Task: find the biaxial strain in the (001) plane at which WMoO6 (P4mm) has a maximum zone-centre phonon frequency without LO shift of 952.06 cm⁻¹ ± 4.00 cm⁻¹, using PBE in GPAW. Runs can be done only at -1.5, -0.75, 0, +0.75 and +1.5 %.

We start at 0 % and obtain 977.82 cm⁻¹. The value is too high, and with only one run the direction is open, so a second run is made at +1.5 %. Result: 930.40 cm⁻¹.

A linear estimate based on the last two runs gives about +0.81 %. The closest setting available is +0.75 %, with 954.70 cm⁻¹. That meets the target 952.06 cm⁻¹ within the tolerance. Search complete after three runs.